We want the mean nearest-neighbour distance of AlGaInP3 (P3m1) to equal 2.3806 Å, within 0.0010 Å. The setting we vary is the strain along [0001] under uniaxial stress. Each run is a PET-OMAD-S+D3(BJ) calculation in UPET. Only the following settings can be chosen for a run: 0, +0.8, +1.6 and +2.4 %.

At 0 %, the first calculation yields 2.3672 Å. The current value is too low. Here the physics helps, since stretching a crystal usually moves its atoms apart. The next setting is therefore +0.8 %. It gives 2.3739 Å. A linear estimate from the last two runs points to about +1.60 %. We cannot use that exact value. The closest setting is +1.6 %, and it gives 2.3807 Å. This result is within the tolerance. No more runs are needed.